This section looks for a shear modulus of 29 GPa, within 4 GPa, among 11 crystals of space group Amm2. We compute the shear modulus of each candidate separately, with PET-OMat-S in UPET.

The following table lists the mean nearest-neighbour distance of the candidates. All values come from earlier calculations.

| candidate | mean nearest-neighbour distance (Å) |
|---|---|
| Nb2VCN2 | 2.17 |
| Ta2Co4Si3Ge | 2.33 |
| Zr2HfTi5N4 | 2.13 |
| TaWMo2N4 | 2.19 |
| MnFeNi9Pd | 2.49 |
| Fe2NiCu4Pt | 2.53 |
| ZrTa7Si8 | 2.66 |
| HfTa3CN3 | 2.20 |
| Ti3Ta2VN6 | 2.13 |
| Cu5AuSn2 | 2.66 |
| MnFe2Ni2Pd3 | 2.57 |

Earlier results for crystals of space group Amm2 show that those with a larger mean nearest-neighbour distance mostly have a lower shear modulus. This guides the choice of candidate.

1. For Nb2VCN2, the first candidate, the shear modulus is 203 GPa.
2. The value exceeds the target. A larger mean nearest-neighbour distance is called for. Cu5AuSn2 has 2.66 Å and gives 27 GPa.

This meets the target of 29 GPa, so the search ends here.